The goal is a minimum optical phonon frequency of 128.0 cm⁻¹, within 3.0 cm⁻¹. There are 8 crystals of two elements to choose from, and each is calculated with SevenNet-l3i5+D3(BJ) in SevenNet 0.13.0 only when needed.

Before starting, look at the mean nearest-neighbour distance of the candidates, which earlier calculations provide:

```
candidate  structure  mean nearest-neighbour distance (Å)
SnO2          rutile                               2.0766
WSe2        P6_3/mmc                               2.5382
GaP         wurtzite                               2.3565
GaAs        wurtzite                               2.4546
TiO2            Pbcn                               1.8729
SiI3            C2/m                               2.4272
MgI2            R-3m                               2.9158
HgS           P6_3mc                               2.5670
```

In earlier results for crystals of two elements, crystals with a larger mean nearest-neighbour distance mostly show a lower minimum optical phonon frequency. That is the rule used here to select candidates.

We start with GaP. Its minimum optical phonon frequency comes out as 81.0 cm⁻¹.

Too low. A smaller mean nearest-neighbour distance is needed, so SnO2 (2.0766 Å) is next, giving 98.6 cm⁻¹.

Since the result is too low, we pick a crystal with a smaller mean nearest-neighbour distance, namely TiO2 (1.8729 Å), and get 129.3 cm⁻¹.

This crystal matches the target of 128.0 cm⁻¹ within the tolerance, so it is the one we were looking for.